Search over pressure for the wanted change in volume per atom of LaAs (rock salt)

The question for LaAs (rock salt) is at which pressure its change in volume per atom reaches -4.8 %, within 0.2 %. We are answering it with PBEsol calculations in VASP 6.6.1. We can carry out the calculations at 1, 2, 3 and 4 GPa, and at no other settings.

We started at 1 GPa and got -1.4 %. A value that is too high from the very end of the range narrows things down to one side. Our next run therefore used 3 GPa, and it returned -3.8 %. A straight line through the last two runs reaches the target at about 3.8 GPa. The nearest setting we can use is 4 GPa, which gives -4.9 %. With that inside the tolerance, we can stop. The search used three runs altogether.